# The shear modulus of crystals that contain titanium: a search for a given value

This search aimed to find, among 9 crystals that contain titanium, one whose shear modulus came within 4.0 GPa of 102.2 GPa. Each candidate was calculated in turn with PET-OMAD-S using UPET.

Earlier calculations had provided the mean nearest-neighbour distance for every candidate. These values are given in the following table.

```
candidate           mean nearest-neighbour distance (Å)
TiCu (P4/nmm)                                      2.56
TiPdPt2Si3Ge (Pm)                                  2.46
TiAlPt2 (P4mm)                                     2.57
Ti3SiC2 (P6_3/mmc)                                 2.19
TiNbC2 (P2/m)                                      2.17
Ti3VC2N2 (R-3m)                                    2.09
Ti3VSi4 (Pmmm)                                     2.56
TiWSeS (P3m1)                                      2.45
TiZnCdSe4 (I-4)                                    2.44
```

In selecting candidates, I relied on the trend found earlier for crystals that contain titanium: those with a larger mean nearest-neighbour distance mostly showed a lower shear modulus.

First, TiCu was calculated, with a result of 62.1 GPa.

As the result lay below the target, TiWSeS was taken next for its smaller mean nearest-neighbour distance of 2.45 Å, and it gave 101.8 GPa.

This was the crystal that had been sought, and the search ended there.